**Target density of MoS2 (P6_3/mmc): scan over strain along [1-100] under uniaxial stress**

The question was at which strain along [1-100] under uniaxial stress the density of MoS2 (P6_3/mmc) would come to 5.09 g/cm³, with a tolerance of 0.01 g/cm³. Calculations with PBE+D3(BJ) in VASP were used to answer it. Runs were limited to -2, -1, 0, +1 and +2 %, and the answer was sought among these settings only.

A first run was made at +2 %. It gave 5.07 g/cm³. The result was too low, and it is known that stretching a crystal usually lowers its density. The search therefore moved to +1 %, which gave 5.10 g/cm³. With this result inside the tolerance, the search was complete after two runs. From interpolation between the runs, the setting for exactly 5.09 g/cm³ was estimated at about +1.33 %.